### Search over biaxial strain in the (0001) plane for a chosen band gap in GeSiC2 (P-6m2)

Search over the biaxial strain in the (0001) plane for GeSiC2 (P-6m2), target band gap 2.811 eV, tolerance 0.010 eV. Method PBE0@PBE, program GPAW 26.7.0. Structures: relaxed with PBE+D3(BJ) before these calculations. Available settings for the runs: -0.75, 0, +0.75 and +1.5 %. No other values can be run.

Initial setting 0 %. Result: 2.737 eV. Too low. One run does not show which way to go, so a second run at -0.75 %: 2.808 eV. That meets the target 2.811 eV within tolerance. Search stopped after two runs.